**The density of W2SeS3 (Pmm2) as a function of strain along [001] under uniaxial stress**

Our task is to find the strain along [001] under uniaxial stress that brings the density of W2SeS3 (Pmm2) to 8.663 g/cm³, within 0.009 g/cm³. Each trial is a calculation with GFN1-xTB, run in tblite. Not every setting can be computed. The runs are limited to -1, 0, +1 and +2 %.

At 0 %, the starting point, the value comes out as 8.606 g/cm³. Here the result is too low. Since stretching a crystal usually lowers its density, we can tell where to look rather than guess. The next run uses -1 %, and it yields 8.666 g/cm³.

The result lies within the tolerance, so no further runs are needed. If we interpolate between the runs, 8.663 g/cm³ is reached exactly at roughly -0.95 %.